Adjusting the mean nearest-neighbour distance of K6ZnSe4 (P6_3mc) by pressure

Using r2SCAN in VASP 6.6.1, we look for the pressure at which K6ZnSe4 (P6_3mc) reaches a mean nearest-neighbour distance of 2.9062 Å, allowing a deviation of 0.0030 Å. We cannot choose the setting freely, because runs are possible only at 0, 0.5, 1 and 1.5 GPa.

At 0 GPa, the starting point, the result is 2.9418 Å. As pressure usually brings the atoms closer together, and the present value is too high, the search moves towards 1 GPa. With this setting we obtain 2.9050 Å. This agrees with the target within the tolerance, which concludes the search.